Searching crystals of three elements for a wanted minimum direct gap

In this part we want to find which of 15 crystals of three elements has a minimum direct gap of 4.0 eV, within 0.2 eV. The minimum direct gap is calculated for one candidate at a time with PBE0 in VASP 6.6.1. The geometries were relaxed first, using PBE, and then kept fixed for these calculations. For every candidate the mean atomic mass is already known, and we list it here.

```
candidate,mean atomic mass (u)
Mg2Hf3O8 (P6_3mc),55
SiCO4 (P-3m1),17
HfTiS4 (Pc),59
In2PN (P3m1),69
BiSbTe3 (Cc),143
Ga2SbP (P-4m2),73
K5Sr2P3 (Fmmm),46
MgZn2S3 (P3m1),42
AlGa2N3 (P-3m1),35
YAlN2 (P3m1),36
TiSi3O8 (P-4),22
GaInN2 (P3m1),53
MgZn2Se3 (P3m1),65
Ti3Bi4O12 (C2/m),62
GaInP2 (P-4m2),62
```

For crystals of three elements, a higher mean atomic mass usually goes along with a smaller minimum direct gap, based on earlier results. This helped us choose the next candidate.

First we calculated GaInN2: 2.0 eV. The result is too low. TiSi3O8, with a mean atomic mass of 22 u, is a candidate with a lower mean atomic mass, and it gives 6.9 eV. A linear estimate based on the last two results gives a mean atomic mass of about 40 u. Of the remaining crystals, MgZn2S3 is closest at 42 u, and its result is 4.1 eV. Since this is within the tolerance of the target, we can stop here.